The task is to find which of 12 crystals of space group I-4 has a mean nearest-neighbour distance of 2.21 Å, within 0.03 Å. The mean nearest-neighbour distance is calculated for one candidate at a time with PET-MAD-S 1.6+D3(BJ) in UPET. The mean atomic mass is already known for every candidate and is listed below.

```
candidate,mean atomic mass (u)
CaIn2Se4,83.7
CsAs4F13,37.8
GeSnS4,53.3
AlAsS4,38.4
TiSi5N8,21.5
ZnIn2Se4,87.3
AlIn2BN4,40.4
In2CdSe4,94.0
GaInAg2Se4,89.5
InAsS4,53.0
ZnAlGaS4,41.5
ZnSiPbSe4,88.1
```

Previous results for crystals of space group I-4 point to a common tendency, namely that a higher mean atomic mass mostly accompanies a larger mean nearest-neighbour distance. This informs the choice.

First, ZnSiPbSe4 was calculated, giving 2.41 Å. As the value is too high, the search moved to a lower mean atomic mass, choosing CaIn2Se4 (83.7 u). The calculation gave 2.64 Å. The result for CaIn2Se4 moved away from the target, contrary to the rule of thumb. The mean atomic mass is evidently not the sole factor. The search continues. As the value is too high, the search moved to a lower mean atomic mass, choosing InAsS4 (53.0 u). The calculation gave 2.22 Å. The result matches the target of 2.21 Å, so this is the crystal that was looked for. The search took three runs.